Search over biaxial strain in the (001) plane for a chosen volume per atom of InCuAgSn (Pm)

This search looks for the biaxial strain in the (001) plane that brings the volume per atom of InCuAgSn (Pm) to 20.207 Å³, to within 0.008 Å³, using PET-MAD-S 1.6 calculations in UPET 0.3.1. The workflow accepts -2.4, 0, +1.2 and +2.4 % as settings and no others.

The search starts at 0 %, where the result is 20.190 Å³. It is known that stretching a crystal usually gives it more volume. As the value so far is too low, +1.2 % is the appropriate next setting. It yields 20.228 Å³. Between 0 % and +1.2 % the result passes the target of 20.207 Å³, but both values stay outside the tolerance and no further setting is available. The best result is 20.190 Å³, at 0 %. A straight line through the two results reaches the target at about +0.5 %.